**Which of the crystals that contain cadmium comes closest to the wanted band gap**

This page tracks a search through 15 crystals that contain cadmium for a band gap of 2.17 eV within 0.09 eV, with each candidate calculated separately in the unnamed code at the HSE06 level. The geometries were taken from an earlier relaxation with PBE.

We already have the mean atomic mass for all candidates, and it is listed here.

| candidate | mean atomic mass (u) |
|---|---|
| MgZnCdHgSe4 (Aem2) | 90 |
| CdHgS2 (R3m) | 94 |
| Li2CdSiTe4 (I-4) | 83 |
| Zn2Cd2GePbO8 (Pmm2) | 55 |
| ZnCdGeO4 (Pmma) | 45 |
| Mg2Zn2Cd2Se5S (P3m1) | 69 |
| CdTe (wurtzite) | 120 |
| Cd6SnSe7 (I4/mmm) | 96 |
| CdHgS2 (Pmn2_1) | 94 |
| CdTe (NiAs type) | 120 |
| Zn2In2CdO6 (R3m) | 52 |
| YCd4SbS4 (P4/mmm) | 79 |
| Rb2Cd2I3Cl3 (P-4m2) | 88 |
| ZnCd4Hg3Se8 (Cm) | 109 |
| Zn3Cd2Te3Se2 (R3m) | 96 |

To pick candidates, we rely on what earlier results for crystals that contain cadmium show: those with a higher mean atomic mass mostly have a smaller band gap.

1. For Zn3Cd2Te3Se2, the first candidate, the calculation yields 1.03 eV.
2. Below target. A candidate with a lower mean atomic mass is taken: Mg2Zn2Cd2Se5S, mean atomic mass = 69 u, giving 2.01 eV.
3. Below target. The next choice is Zn2Cd2GePbO8, with a lower mean atomic mass of 55 u. Its result is 1.50 eV.
4. Contrary to the rule of thumb, Zn2Cd2GePbO8 takes us further from the target, which shows that the mean atomic mass alone does not decide the outcome. We carry on from here. Because the result is too low, we choose ZnCdGeO4 next, whose mean atomic mass of 45 u is lower. Its value is 2.21 eV.

With this result the search is complete, as this crystal is the one we set out to find.